## Adjustment of biaxial strain in the (001) plane to set the mean nearest-neighbour distance of ScTaH2 (Pmmm)

The mean nearest-neighbour distance of ScTaH2 (Pmmm) was to be brought to 1.9262 Å, within 0.0007 Å, by choice of the biaxial strain in the (001) plane. The runs used PBEsol in VASP. Runs were possible only at the following settings: -1.5, -0.75, 0, +0.75 and +1.5 %.

At 0 %, the first run gave 1.9225 Å. The next setting, +0.75 %, was chosen on the side indicated by the fact that stretching a crystal usually moves its atoms apart, as the value so far was too low. It gave 1.9262 Å. With this the target was reached within the tolerance. The search took two runs in total.